**Which of the films that contain copper meets a target electron affinity?**

From a pool of 11 films that contain copper, one candidate at a time is calculated with PBEsol in Quantum ESPRESSO, with the goal of finding an electron affinity of 4.117 eV to within 0.100 eV.

For each candidate, the band gap is already available from earlier calculations and is reported below.

| candidate | crystal structure | film | band gap (eV) |
|---|---|---|---|
| CuI(10-10) | wurtzite | 14.5 Å | 1.42 |
| La2YCu3O6(110) | C2/m | 7.2 Å | 2.33 |
| CuScO2(11-20) | P6_3/mmc | 4.8 Å | 2.03 |
| Cu3AuO2(0001) | R-3m | 5.8 Å | 0.45 |
| Cu2BrCl(010) | Pmc2_1 | 13.2 Å | 1.01 |
| AlInCu2O4(010) | C2/m | 4.6 Å | 0.44 |
| Na3Cu2F5(110) | I4/mmm | 9.5 Å | 0.60 |
| GaCuSO(11-20) | P3m1 | 3.5 Å | 1.51 |
| AlCuTe2(11-20) | P3m1 | 4.2 Å | 1.73 |
| GaCu2BS4(100) | I-4 | 5.1 Å | 0.91 |
| Cu5Br2Cl3(110) | – | 9 Å, Br at the surface | 1.07 |

Previous results for films that contain copper reveal an inverse correlation: those with a larger band gap mostly exhibit a smaller electron affinity. This informs the order of evaluation.

The first candidate, La2YCu3O6(110), gives an electron affinity of 1.693 eV. Since the result lies below the target, the next candidate should have a smaller band gap. The choice is GaCu2BS4(100) (0.91 eV), giving 4.699 eV. From a linear estimate through the last two points, the target should lie at a band gap of approximately 1.18 eV. We therefore calculate Cu5Br2Cl3(110) (1.07 eV), the nearest remaining candidate, obtaining 4.056 eV. Agreement with 4.117 eV is achieved within the tolerance, identifying this crystal as the one sought.